**Search among crystals that contain indium for a crystal with a given formation energy**

Aim: a crystal among 11 crystals that contain indium with a formation energy of −0.26 eV/atom, within 0.05 eV/atom. Method: r2SCAN in VASP, one candidate at a time. Known values of the mean nearest-neighbour distance, from earlier calculations, for each candidate:

| candidate | structure | mean nearest-neighbour distance (Å) |
|---|---|---|
| In2Au2SnSb | Amm2 | 2.8612 |
| Al3In2As3N2 | R3m | 2.2416 |
| AlGaInSb3 | Cm | 2.6892 |
| Ga2In2SbP3 | Cm | 2.4790 |
| InBAsN | P3m1 | 1.8453 |
| Al5InN6 | P4/mmm | 1.9876 |
| Sc3In2N5 | Immm | 2.2624 |
| Y2In3N5 | Immm | 2.3531 |
| KInAg2F6 | Fm-3m | 2.3072 |
| In3Ag3PbSb | Pm | 2.8310 |
| Al7InP8 | P-3m1 | 2.5099 |

Earlier results for crystals that contain indium show that those with a larger mean nearest-neighbour distance mostly have a higher formation energy. I use this to guide the choice of the next candidate.

1. For the first candidate, In3Ag3PbSb, the result is 0.03 eV/atom.
2. The value is above the target. I move to AlGaInSb3, whose mean nearest-neighbour distance is smaller (2.6892 Å), and obtain −0.23 eV/atom.

The result is close enough to −0.26 eV/atom, so this crystal is my answer.